For BP (wurtzite), the biaxial strain in the (11-20) plane giving a minimum direct gap of 3.33 eV within 0.01 eV is sought through HSE06 calculations in the unnamed code. We considered exclusively the values 0, +0.75, +1.5 and +2.25 %.

We start at 0 % and obtain 3.62 eV. Here the first setting, taken from one end of the range, gave too high a result. Consequently, the search moves to +1.5 %, which gives 3.44 eV.

From a straight line through the two latest results, the target lies near +2.42 %. We use +2.25 %, the closest setting, and obtain 3.33 eV. This lies within the tolerance of the target, so the search ends after three runs.